In this part I wanted to find out which of 11 crystals that contain fluorine has a shear modulus of 42 GPa, within 1 GPa. I calculated the shear modulus for one candidate at a time with PBEsol in VASP 6.6.1. From earlier calculations, I already knew the volume per atom of each candidate. These values are listed here:

```
candidate,structure,volume per atom (Å³)
Ca3CdF8,Pm-3m,13.28
Rb4IF3,Pm-3m,32.48
KSrCO3F,P-6m2,15.94
Rb2SiF6,Fm-3m,16.46
K2MgH2F2,I4/mmm,15.39
CsKSnF6,P3m1,17.52
Tl2SiF6,Fm-3m,16.46
CsGaF4,I-4m2,19.68
MgZnF4,I4_1md,11.28
CaAgTeF,P4/nmm,20.08
AlF3,ReO3 type,11.74
```

I chose the next candidate based on earlier results for crystals that contain fluorine, where a larger volume per atom usually comes with a lower shear modulus.

My first calculation was for KSrCO3F, with a result of 23 GPa. Because the result was too low, I looked for a smaller volume per atom and chose MgZnF4 at 11.28 Å³. I got 42 GPa. I took this crystal as the answer, having made two runs.